Finding a crystal with a chosen elastic constant C44 among crystals that contain indium

Problem: among 11 crystals that contain indium, find one with an elastic constant C44 within 2.00 GPa of 70.55 GPa. Method: r2SCAN, in the unnamed code, calculating one candidate after another.

From earlier calculations we already know the volume per atom of every candidate. These values are collected in the following table.

| candidate | volume per atom (Å³) |
|---|---|
| GaInAs2 (P3m1) | 25.611 |
| NaIn2 (P6_3/mmc) | 26.400 |
| AlGaInAs3 (P6_3mc) | 24.650 |
| InRuSn4 (I4/mcm) | 23.233 |
| GaIn3O6 (R-3) | 12.387 |
| GaInO3 (R3c) | 10.991 |
| Al2InBiAs2 (P3m1) | 27.486 |
| GaInCdSe4 (I-4) | 27.450 |
| Ga2InAs2P (P3m1) | 23.751 |
| InPS4 (I-4) | 24.951 |
| YSc3InN5 (I4mm) | 12.368 |

For crystals that contain indium, earlier results suggest that the elastic constant C44 tends to be lower when the volume per atom is larger. We let this guide the search.

The first candidate is InPS4, and its elastic constant C44 comes out as 20.46 GPa.

We are below the target, so we move to GaIn3O6, with a smaller volume per atom of 12.387 Å³. Its result is 58.37 GPa.

Since the value is too low, we look for a smaller volume per atom. GaInO3, at 10.991 Å³, gives 71.09 GPa.

We have found the crystal we were looking for, which ends the search.